The task is to find, among 16 crystals of space group Imm2, one with a transverse speed of sound of 4.2 km/s ± 0.1 km/s. The candidates are calculated one after another with PBEsol in Quantum ESPRESSO 7.5. The mean atomic mass of each candidate is already known and listed below.

```
candidate     mean atomic mass (u)
B3SbAsP                       43.3
Al3As2P                       43.6
Al2SeS2                       39.4
In2Se3                        93.3
Ga3SbAsP                      72.8
Al3SbAs2                      58.8
Sc3AlN4                       27.2
Ga2BP3                        40.5
TiMoN2                        43.0
MgZnAl2Ga2O8                  29.4
Al3SbAsP                      51.4
Al2GaSb2As                    73.7
Al3BiAs2                      73.3
Ga2InSb3                     103.3
SiSn                          73.4
In3SbAsP                      95.4
```

For crystals of space group Imm2, earlier results suggest that a higher mean atomic mass usually comes with a lower transverse speed of sound, so the choice follows that trend.

We start with Al2SeS2, which gives 2.6 km/s.

This is too low, so a crystal with a lower mean atomic mass is taken next: Sc3AlN4, with 27.2 u. It gives 4.5 km/s.

Linear estimate from the last two results: the target should lie at a mean atomic mass near 29.1 u. The closest remaining candidate is MgZnAl2Ga2O8, with 29.4 u. Its result is 4.3 km/s.

The search ends here after three runs: this crystal meets the target.